At which biaxial strain in the (100) plane does the mean nearest-neighbour distance of Sb2Se3 (Pnma) reach 2.687 Å, within 0.001 Å? Calculations with PBE+D3(BJ) in VASP answer this. The calculations are limited to 0, +1, +2 and +3 %.

The first run, at 0 %, gives 2.692 Å.

With the first run at an extreme setting and its value too high, the search can only continue to one side. +2 % gives 2.687 Å.

The result is within tolerance, which ends the search after two runs.